A search among films that contain lanthanum for a chosen density of states near the Fermi level

Which of 9 films that contain lanthanum has a density of states near the Fermi level of 0.57 states/eV per atom, within 0.04 states/eV per atom? The density of states near the Fermi level is calculated for one candidate at a time, with PBEsol in Quantum ESPRESSO 7.5. Earlier calculations give the mean nearest-neighbour distance of each candidate. The table lists them.

| candidate | crystal structure | film | mean nearest-neighbour distance (Å) |
|---|---|---|---|
| La2Sc(10-10) | – | 10 Å, Sc at the surface | 3.37 |
| La5Zn2Al3Ge5(110) | – | 8 Å, Zn at the surface | 2.67 |
| LaAu(110) | CsCl type | 5.3 Å | 3.00 |
| LaNiPtSi2(100) | I4mm | 4.2 Å | 2.47 |
| LaNi2Si(11-20) | R-3m | 4.0 Å | 2.41 |
| LaSbTe(100) | P4/nmm | 10.9 Å | 3.11 |
| La2Sb(100) | I4/mmm | 9.1 Å | 3.22 |
| LaSe(110) | rock salt | 6.4 Å | 2.94 |
| NaSr2La3(11-20) | – | 12 Å, Na at the surface | 3.44 |

Among films that contain lanthanum, a larger mean nearest-neighbour distance mostly goes with a higher density of states near the Fermi level. Earlier results show this. We use it to pick the next candidate.

We start with NaSr2La3(11-20). The result is 1.56 states/eV per atom. That is too high. So a crystal with a smaller mean nearest-neighbour distance comes next: La5Zn2Al3Ge5(110), whose mean nearest-neighbour distance is 2.67 Å. It gives 0.59 states/eV per atom. The result matches 0.57 states/eV per atom within the tolerance. The search among the crystals stops here.